The question addressed here is what share of Si replaced by Ge gives Si4SnC5 (I-4m2) a volume per atom of 13.01 Å³, within 0.06 Å³. It is answered by a sequence of MACE-MPA-0 calculations in MACE. Calculations are available only at the following settings: 0, 25, 62.5, 87.5 and 100 %.

The initial setting is 87.5 %, and the corresponding result is 12.85 Å³. As the result falls short of the target and the direction of change is not yet known, a further run follows at 100 %, giving 12.99 Å³. With this result inside the tolerance, the search is complete after two runs.